We want the share of I replaced by Br at which BiI (C2/m) has a volume per atom of 39.79 Å³, give or take 0.30 Å³. I used r2SCAN+D3(BJ) in the unnamed code to find it. The runs are limited to 0, 25, 50, 75 and 100 %.

The first run, at 75 %, gives 36.87 Å³.

This is too low. I needed a second point to see the direction. At 100 % I get 35.05 Å³.

Drawing a straight line through the last two points puts the target near 35 %. The nearest setting I can use is 25 %. It gives 39.84 Å³.

This is close enough to 39.79 Å³. The search ends after three runs.